## Candidate search for a given minimum direct gap among crystals of space group C2

The question is which of 15 crystals of space group C2 reaches a minimum direct gap of 2.47 eV within 0.20 eV. Calculations with WC in GPAW 26.7.0 address one candidate at a time. All crystal structures come from a prior relaxation with PBEsol. The mean atomic mass of each candidate is already known:

| candidate | mean atomic mass (u) |
|---|---|
| Li2TaNbO6 | 38.4 |
| Ge3SnO8 | 38.7 |
| ZrSi3O8 | 25.3 |
| HfSi3Ge2N8 | 37.1 |
| Si3SnO8 | 27.6 |
| AgAsO2 | 53.7 |
| HfTi2O6 | 41.1 |
| B5Sb2AsN2 | 40.1 |
| SiGeSn2O8 | 38.8 |
| Si3Ge2SnN8 | 32.9 |
| ZrTi2O6 | 31.4 |
| WSnS5 | 66.1 |
| SnC3O8 | 23.6 |
| AlB2BiO6 | 35.4 |
| Si3GeO8 | 23.7 |

For crystals of space group C2, earlier results indicate that minimum direct gaps mostly fall as mean atomic masses rise. Candidates are chosen accordingly.

First candidate: Si3GeO8. Its minimum direct gap is 4.85 eV.

A candidate with a higher mean atomic mass should bring the value down. The next one is HfTi2O6, whose mean atomic mass is 41.1 u, and it gives 3.92 eV.

Too high. Next is AgAsO2, with the higher mean atomic mass of 53.7 u, giving 2.51 eV.

With a target of 2.47 eV, this crystal meets the criterion, and no further crystals are needed.